**Locating a crystal of a given elastic constant C33 among crystals that contain oxygen**

Among 16 crystals that contain oxygen, we look for an elastic constant C33 of 306.0 GPa, within 10.0 GPa, and run PBE+D3(BJ) in CP2K 2026.2 on one candidate at a time. Each candidate already has a calculated formation energy, shown in the table.

```
candidate  structure  formation energy (eV/atom)
RbKSn2O3        R-3m                       −1.43
TlSbO2          P4mm                       −0.94
Bi2TeO2       I4/mmm                       −0.95
LiSbO2          R-3m                       −1.26
LiAsO2          R-3m                       −1.26
SnO2          rutile                       −1.55
ZnSnO3           R32                       −1.46
RbBiO2          R-3m                       −1.32
SrGe2PbO6     P4/mmm                       −1.79
KBiO2           R-3m                       −1.37
Al2GaInO6         R3                       −2.36
BaHgO2          R-3m                       −1.65
ZnO         wurtzite                       −1.43
SrCaGe2O6     P4/mmm                       −2.23
Mg4ZnO5         I4/m                       −2.46
CsBiO2          R-3m                       −1.26
```

Earlier results for crystals that contain oxygen show that those with a higher formation energy mostly have a lower elastic constant C33. This guides the choice of candidates.

1. The search starts with LiSbO2 and yields 109.2 GPa.
2. The result falls short of the target. We therefore pick SrCaGe2O6, whose formation energy is lower at −2.23 eV/atom, and obtain 291.2 GPa.
3. A linear estimate from the last two results suggests a formation energy of about −2.31 eV/atom. Among those left, Al2GaInO6 is nearest, at −2.36 eV/atom. Its result is 308.9 GPa.

This crystal meets 306.0 GPa, and the search concludes.